# Debye temperature among crystals that contain antimony

We seek, among 13 crystals that contain antimony, a crystal whose Debye temperature is 347.89 K to within 6.00 K. Each candidate is calculated in turn using PET-OMat-S in UPET.

Known values of the mean atomic mass for the candidates are as follows.

| candidate | structure | mean atomic mass (u) |
|---|---|---|
| Ga2InSb3 | Imm2 | 103.26 |
| GaSbO4 | C2/m | 42.58 |
| AlGa2SbAs2 | Imm2 | 73.01 |
| Al2B3Sb5 | R3m | 69.52 |
| Al4In4Sb5As3 | Pmm2 | 87.55 |
| Al6Sb2As3P | C2 | 55.10 |
| MnCo2Sb | Heusler | 73.64 |
| Ga6InSb4As3 | R3m | 88.93 |
| Ga6Sb3As2P | Pm | 80.37 |
| Al2Ga2Sb3As | Fmm2 | 79.20 |
| Al3BiSbP | P3m1 | 73.78 |
| In4SbAsP2 | C2 | 89.74 |
| Ga7Sb6P | R3m | 89.26 |

Earlier results for crystals that contain antimony show that those with a higher mean atomic mass mostly have a lower Debye temperature. This guides the choice of the next candidate. The first candidate is Al2Ga2Sb3As. Its Debye temperature comes out as 278.97 K. The result is below target, so a lower mean atomic mass is called for. Al6Sb2As3P has 55.10 u and comes out at 350.24 K. This is the required crystal. The search took two runs.